The goal here is to find, among 10 crystals of two elements, one with a density of 2.3 g/cm³, within 0.2 g/cm³. Candidates were calculated one after another with CHGNet 0.3.0 in the chgnet package. We already know the mean atomic mass for all candidates, as shown below.

| candidate | structure | mean atomic mass (u) |
|---|---|---|
| ZnNi | CsCl type | 62.04 |
| NiCu | P-6m2 | 61.12 |
| NbGa2 | P6_222 | 77.45 |
| CaO | rock salt | 28.04 |
| NiTe | NiAs type | 93.15 |
| CuPt | R-3m | 129.31 |
| TaGe | zinc blende | 126.79 |
| MgAl | Pmma | 25.64 |
| Ge3N4 | P31c | 39.13 |
| PbTe | rock salt | 167.40 |

Among crystals of two elements, a higher mean atomic mass has mostly gone with a higher density in earlier results, and the search uses this.

Starting with PbTe, the calculated density is 7.8 g/cm³. Too high, so we looked for a lower mean atomic mass. The choice is NiTe, whose mean atomic mass is 93.15 u, and the result is 8.4 g/cm³. With NiTe the value went the wrong way, contrary to the rule of thumb. Clearly the mean atomic mass does not decide everything, and the search goes on. Since the value is too high, the next candidate should have a lower mean atomic mass. That is CaO, at 28.04 u, and it yields 3.3 g/cm³. That is too high, so a crystal with a lower mean atomic mass comes next: MgAl, with a mean atomic mass of 25.64 u. It gives 2.2 g/cm³. This crystal is the one we were looking for, so the search stops here.